### Which of the crystals that contain oxygen has the wanted minimum direct gap

The task is to find, among 11 crystals that contain oxygen, one with a minimum direct gap of 4.40 eV, to within 0.10 eV. Each candidate is calculated separately with HSE06 in VASP 6.6.1. Earlier calculations give the formation energy for every candidate, as listed below.

```
candidate         formation energy (eV/atom)
GaCuO2 (R-3m)                         -1.458
Ta2O5 (Pbam)                          -2.888
ZnSnO3 (Amm2)                         -1.386
Y2ZnNiO6 (R-3)                        -2.384
KTlO (C2/m)                           -0.946
Mg2GeSnO6 (C2/m)                      -2.057
SrZnO2 (R-3m)                         -2.060
Sr2HfTiO6 (I4/m)                      -3.427
Zn2SiO4 (Cmmm)                        -1.938
HfSiO4 (F-43m)                        -3.243
SrTa2O6 (P-31m)                       -3.140
```

For crystals that contain oxygen, previous results suggest a simple guide: where the formation energy is higher, the minimum direct gap is mostly smaller. The candidates are picked with this in mind.

The search starts with SrTa2O6, which gives 6.05 eV. Because this is too high, we try SrZnO2, which has a higher formation energy (-2.060 eV/atom), and obtain 4.42 eV. With this result the search is complete, and this is the crystal that was looked for.